A value of the thickness of a film with (10-10) faces is looked for at which the band gap of ZnTe (wurtzite) lies within 0.1 eV of 2.1 eV. The calculations are done in VASP 6.6.1 with PBE. It should be kept in mind that runs are possible at 3.8, 7.5, 11.3 and 15.1 Å and at no other settings.

The first run is made at 15.1 Å, and a value of 1.5 eV is obtained.

The search was started at an extreme setting, and the result came out too low. Only one direction is left open. With 11.3 Å, the next run yields 1.6 eV.

Since the last step was in the right direction but too short, the next run is made at 7.5 Å, further along. It gives 1.7 eV.

The last step went in the right direction but not far enough. The next run is therefore made further on, at 3.8 Å, and gives 2.1 eV.

This is within the tolerance, so the search is complete.